We ask at which thickness of a film with (10-10) faces the band gap of CdS (wurtzite) reaches 2.341 eV, within 0.030 eV. HSE06@PBE calculations in GPAW 26.7.0 answer this. The structures come from an earlier relaxation with r2SCAN. Calculations are available only at 3.6, 7.1, 10.7 and 14.3 Å.

At 14.3 Å, the result is 2.235 eV.

The search began at an end of the available settings. That result falls short of the target. The next candidate is 7.1 Å, on the only side left. It yields 2.486 eV.

The results at 7.1 Å and 14.3 Å lie on either side of the target. A run at 10.7 Å gives 2.324 eV.

This value is close enough to 2.341 eV. The search is complete after three runs.